### Memo: strain along [100] under uniaxial stress needed to reach a target density for IrWO4 (I4_1md)

The task is to locate the strain along [100] under uniaxial stress at which IrWO4 (I4_1md) reaches a density of 10.83 g/cm³, with a tolerance of 0.01 g/cm³. Calculations were done with r2SCAN in VASP. Runs are available only at -1.6, -0.8, 0, +0.8 and +1.6 %.

First, at 0 %: 10.88 g/cm³.

The value so far is too high. Since stretching a crystal usually lowers its density, the next run moves to +1.6 %, which gives 10.79 g/cm³.

From the last two points, a linear estimate places the target at about +0.89 %. The run at +0.8 %, the closest setting, returns 10.83 g/cm³.

Since this is within tolerance, the search ends after three runs.